### Search over biaxial strain in the (100) plane for a target in-plane stress in SiO2 (I4/mmm)

We want to know the biaxial strain in the (100) plane at which SiO2 (I4/mmm) has an in-plane stress of −0.8 GPa, to within 0.3 GPa. The runs below were done with non-SCC DFTB in DFTB+ 25.1. Keep in mind that runs exist for -2, -1, +1 and +2 % only.

The search begins with a run at −2 %. The result is −1.9 GPa.

We know that more stretching needs more tensile stress. With the value too low, the next run uses +1 % and gives 1.4 GPa.

A straight line through the two latest points meets the target at roughly −1.0 %, so the next run is at the nearest available setting, −1 %. It yields −1.0 GPa.

This is within the tolerance, so the search stops here.

All runs mentioned above appear in the table below, listed in the order in which they were made.

| strain (%) | in-plane stress (GPa) |
|---|---|
| −2 | −1.9 |
| 1 | 1.4 |
| −1 | −1.0 |